At which biaxial strain in the (0001) plane does the density of NaNdS2 (R-3m) come to 3.946 g/cm³, within 0.005 g/cm³? This was determined from PBE calculations in the unnamed plane-wave code. Apart from -1, -0.5, 0, +0.5 and +1 %, no settings are accessible to the runs.

A first calculation was made at 0 %, giving 3.922 g/cm³. The value so far is too low. Since stretching a crystal usually lowers its density, the next run uses -0.5 %, which gives 3.946 g/cm³. With this, the tolerance is satisfied and the search was stopped.